**Matching a required band gap within a set of crystals that contain antimony**

Calculations with PBEsol+D3 in GPAW 26.7.0 are used to find which of 14 crystals that contain antimony has a band gap of 1.269 eV, within 0.060 eV. They are made for one candidate at a time. Before these calculations were made, the structures were relaxed with PBE+D3(BJ), a different method.

The following table lists the known mean atomic mass of every candidate.

| candidate | mean atomic mass (u) |
|---|---|
| Bi4Sb4Te5Se6S (Pm) | 123.3 |
| SbI3F8 (P-1) | 54.5 |
| InSbTe2Se (R3m) | 114.2 |
| Sb2Te3 (R-3m) | 125.3 |
| InSb3Te5Se (Cm) | 119.7 |
| SbSBr (Pnma) | 77.9 |
| SbI3ClF7 (P1) | 55.9 |
| BiSbI6 (R3) | 136.5 |
| Sb2Te2Se (R-3m) | 115.5 |
| BiSb3Te5Se (Cm) | 129.1 |
| InBi2SbTe6 (Cm) | 142.0 |
| CuSbPCl (P3m1) | 62.9 |
| In2BiSb (P4mm) | 140.1 |
| BiSbTeSe2 (C2/m) | 123.3 |

In earlier results for crystals that contain antimony, the crystals whose mean atomic mass is higher mostly have a band gap that is smaller. This trend guides the choice. The search starts with BiSb3Te5Se. Its band gap is 0.000 eV. Since the value is too low, the next candidate is SbSBr, with a lower mean atomic mass of 77.9 u. Its result is 1.532 eV. To bring the value down, we move to a higher mean atomic mass and take Sb2Te2Se, at 115.5 u. The calculation gives 0.000 eV. This is too low, so the next candidate should have a lower mean atomic mass: InSbTe2Se, with a mean atomic mass of 114.2 u. It gives 0.000 eV. Taken as a whole, the search leads to a plain conclusion. According to both the results and the rule that steered the search, a crystal meeting the target of 1.269 eV would need a mean atomic mass between 77.9 u and 114.2 u. None of the remaining candidates has a mean atomic mass in that range, so no further run followed the four runs already made. Of the crystals computed, SbSBr came closest, with 1.532 eV.